Here we look for a biaxial strain in the (0001) plane that brings the band gap of YAlGaInO6 (R3) to 2.732 eV. The tolerance is 0.009 eV. The runs use PBEsol in the unnamed code. Only a fixed set of settings can be run: -0.5, 0, +0.5 and +1 %.

First run: at 0 %, we get 2.798 eV.

This is above the target. One point alone shows no direction, so we add a run at -0.5 %. It gives 2.854 eV.

From the last two runs, a linear estimate puts the target at about +0.59 %. We take +0.5 %, the closest available. It gives 2.735 eV.

The search ends here, after three runs, since this result meets the target within the tolerance.